## Search among crystals that contain titanium for a target density

The search covers 13 crystals that contain titanium. Density is calculated successively with MACE-MPA-0 in MACE until a value within 0.200 g/cm³ of 10.289 g/cm³ is found.

The candidates and their known mean atomic mass:

```
candidate         structure  mean atomic mass (u)
LaTi2BiO6              Pmm2                  54.0
HfTiPb2O6            P4/mmm                  73.7
BaTiAlBO6                R3                  31.9
TiNi2O4              spinel                  32.7
TiNbC2                P-3m1                  41.2
HfTi2N2O               I4mm                  53.0
Ti2N2O               Cmc2_1                  27.9
PrTiSO2              P4/mmm                  50.6
Ti3BeGa2              P-3m1                  48.7
LaTi2NbO7              Cmcm                  40.0
MgTiO3     cubic perovskite                  24.0
TiTaMo10             I4/mmm                  99.0
CaTi2O5                Pmmn                  27.0
```

Earlier results for crystals that contain titanium show that those with a higher mean atomic mass mostly have a higher density. This guides the choice of candidates.

1. First calculated: LaTi2BiO6, with a density of 6.167 g/cm³.
2. This is too low, so a crystal with a higher mean atomic mass is next: TiTaMo10, with 99.0 u. It gives 10.331 g/cm³.

This crystal is the one that was looked for.